Let's find which of 15 crystals that contain oxygen reaches a band gap of 1.8 eV, within 0.1 eV. The band gap of each candidate comes from PBE+D3(BJ) in VASP, one at a time. So before starting, here is the mean nearest-neighbour distance of each candidate, as found in earlier calculations.

```
candidate    structure  mean nearest-neighbour distance (Å)
TlHg3O2           Pmma                                2.282
Sr3Fe2Br2O5     I4/mmm                                2.306
Cu3AgO8           Amm2                                1.914
GeSn2O2          I-4m2                                2.194
In2Ge2O7          C2/m                                1.849
ZrSnO4           P-3m1                                2.118
TiMoSe2O2        P-6m2                                2.321
V2O5              Cmcm                                1.699
Hg6Si2O7          C2/m                                1.858
MnO2              Pnma                                1.896
LiPO3              R3m                                1.561
ZnCdO2          P4/mmm                                2.122
CdSnO2          P4/nmm                                2.241
LiCuO           I4/mmm                                1.873
Li2Ag4O3         P-3m1                                2.172
```

So for crystals that contain oxygen, the earlier results suggest a rule: when the mean nearest-neighbour distance is larger, the band gap is mostly smaller. We use that to pick candidates.

1. Let's begin with Cu3AgO8. Its band gap is 0.0 eV.
2. We're under the target, so the next candidate should have a smaller mean nearest-neighbour distance. LiPO3 has 1.561 Å, and it comes out at 3.1 eV.
3. A straight line through the last two results puts the target at a mean nearest-neighbour distance of about 1.709 Å. Of the crystals left, V2O5 comes nearest with 1.699 Å, and it gives 2.1 eV.
4. Since that's too high, we look for a larger mean nearest-neighbour distance. For In2Ge2O7 the mean nearest-neighbour distance is 1.849 Å, and the result is 1.8 eV.

This is close enough to the target of 1.8 eV, so the search can stop with this crystal.